## Finding the biaxial strain in the (001) plane that gives Na7LiB4O10 (P1) a chosen volume per atom

At what biaxial strain in the (001) plane does the volume per atom of Na7LiB4O10 (P1) reach 11.46 Å³, to within 0.02 Å³? We answer this with calculations using SevenNet-l3i5 in SevenNet 0.13.0. We can carry out runs at -2, -1, 0, +1 and +2 % and at no other settings.

Our first calculation is made at -2 %. It gives 11.33 Å³. So far the value is too low. Physics gives a clear hint here: stretching a crystal usually gives it more volume. Following that hint, we move to 0 % and obtain 11.58 Å³. The last two points, joined by a straight line, reach the target at about -1.0 %. At -1 %, the nearest setting, the result is 11.45 Å³. This result lies within the tolerance, which completes the search.